# Finding the strain along [001] under uniaxial stress that gives Si2GeN4 (P2_1/m) a chosen band gap

What strain along [001] under uniaxial stress gives Si2GeN4 (P2_1/m) a band gap of 3.29 eV, within 0.01 eV? PBE calculations in VASP 6.6.1 provide the answer. The choice is limited to 0, +0.8, +1.6 and +2.4 %, since runs are possible only there.

The search starts at 0 %, which gives 3.49 eV. At the first setting, which lies at one end of those available, the value is too high. It follows that the next candidate is +1.6 %. This run gives 3.36 eV. Through the last two results, a straight line meets the target at about +2.46 %, so the next run is at +2.4 %. It gives 3.29 eV. That is close enough to 3.29 eV. The search needed three runs in all.